The aim is to find the biaxial strain in the (001) plane at which the volume per atom of Al5AuW2 (P4/mmm) equals 15.655 Å³ to within 0.020 Å³. I use PET-MAD-S 1.6 calculations carried out with UPET 0.3.1. For this question I was limited to 0, +0.5, +1 and +1.5 %.

My first run, at 0 %, gives 15.283 Å³. At this point my result was too low. It is known that stretching a crystal usually gives it more volume, so the next setting I chose was +0.5 %, and it yielded 15.409 Å³. The last two runs, joined by a straight line, put the target at roughly +1.48 %. At +1.5 %, the nearest available setting, I find 15.644 Å³. The result agrees with 15.655 Å³ within the tolerance, which concluded the search. In total I made three runs.